## Setting the uniaxial stress of CaTiO3 (I4/mcm) through the strain along [110] under uniaxial stress

The task was to find, by calculation with r2SCAN in the unnamed plane-wave code, the strain along [110] under uniaxial stress at which CaTiO3 (I4/mcm) has a uniaxial stress of -4.621 GPa within 0.400 GPa. I should say that runs are possible at -1.5, -0.75, +0.75 and +1.5 % and at nothing in between.

The first run was at +0.75 %, with a result of 2.158 GPa. The value so far is too high. Since more stretching needs more tensile stress, the next setting belongs on the side that corrects this, so I tried -0.75 %, which gives -2.274 GPa. A straight line through the last two runs reaches the target at about -1.54 %. The nearest setting available is -1.5 %, which gave -4.678 GPa. This result is close enough to -4.621 GPa, so no further runs are needed. The search took three runs in total.